Problem: for Al2InP3 (P3m1), which pressure brings the lattice parameter a to 3.842 Å within 0.005 Å? Each trial is a PBE+D3(BJ) calculation in GPAW 26.7.0. The search is restricted to 0, 2, 4, 6 and 8 GPa, since no other settings can be run.

At 6 GPa, the first run gives 3.869 Å. Because pressure usually shortens the lattice parameters, a result that is too high calls for 8 GPa next. It gives 3.845 Å. Close enough to 3.842 Å, within the tolerance. Done.